### Finding the pressure that gives HfRh3 (Cu3Au type) the wanted lattice parameter a

The goal is a lattice parameter a of 3.82 Å for HfRh3 (Cu3Au type), with a tolerance of 0.01 Å, and the setting we vary is the pressure. Each run is an rSCAN calculation in VASP. We can only run the calculation at a fixed set of settings, namely 0, 5, 10, 15 and 20 GPa.

So first we try 5 GPa. That gives 3.88 Å. The current value is too high. It is known that pressure usually shortens the lattice parameters. Following that, the next setting is 10 GPa, with a result of 3.86 Å. A straight line through the last two results hits the target at roughly 20.0 GPa. The nearest setting to that is 20 GPa, which gives 3.82 Å. This result is within the tolerance, which ends the search.